Searching crystals that contain lithium for a given refractive index

I wanted one of 16 crystals that contain lithium with a refractive index of 3.5, within 0.1. The candidates were calculated one by one with PBEsol in the unnamed code.

Here is the band gap for each candidate, taken from earlier calculations:

| candidate | band gap (eV) |
|---|---|
| Cs2LiGaH6 (P-3m1) | 1.5 |
| LiYO2 (P6_3/mmc) | 3.4 |
| LiH2N (I-4) | 3.3 |
| LiGaSnS4 (I-4) | 2.2 |
| Cs2LiGaH4F2 (C2/m) | 2.3 |
| LiMg2InS4 (I-42m) | 2.7 |
| LiAlS2 (P6_3/mmc) | 1.9 |
| LiAl3As2Se2 (P-4m2) | 1.8 |
| Li2YSbTe3Se (Pm) | 0.9 |
| NaLiC2 (Imm2) | 3.3 |
| Li2ZnSiS4 (Pmn2_1) | 2.8 |
| Li2PtH6 (Fm-3m) | 2.5 |
| Li2Al2Te3Se (C2) | 2.3 |
| NaLi3I4 (Pm-3m) | 4.0 |
| Ca4LiB3N6 (Im-3m) | 2.2 |
| Cs2LiGaF6 (P-3m1) | 6.4 |

For crystals that contain lithium, earlier results suggest that those with a larger band gap mostly have a lower refractive index. That helps narrow down which candidate to try. I started with LiH2N, which gives 1.7. Too low. Moving to a smaller band gap, the next candidate is Li2YSbTe3Se (0.9 eV), which gives 3.5. Li2YSbTe3Se comes out at 3.5, which is close enough to 3.5. The search took two runs.